This work finds, by PBEsol calculations with the unnamed code, the thickness of a film with (0001) faces for which the electron affinity of SiO2 (P3_221) equals 4.740 eV to within 0.009 eV. Within this study, simulations are restricted to 5.4, 9.1, 12.7 and 16.3 Å.

The first run, at 12.7 Å, gives 4.597 eV. Below target after one run, the search continues at 5.4 Å, with a result of 4.739 eV. The result agrees with the target of 4.740 eV within the tolerance, and the search is complete.